This section determines the biaxial strain in the (0001) plane that brings the density of Sc2AlGaO6 (R3) to 4.256 g/cm³, to within 0.010 g/cm³, using PBE as implemented in VASP. Calculations are available only at the settings 0, +1.2, +2.4 and +3.6 %.

A first calculation at 0 % gives a value of 4.446 g/cm³. The value so far is too high. Since stretching a crystal usually lowers its density, the next run used +1.2 %, which gave 4.382 g/cm³. From the last two runs, a linear estimate puts the target at roughly +3.6 %. At +3.6 %, the nearest setting available, the result is 4.254 g/cm³. The result falls within the tolerance, which ends the search after three runs.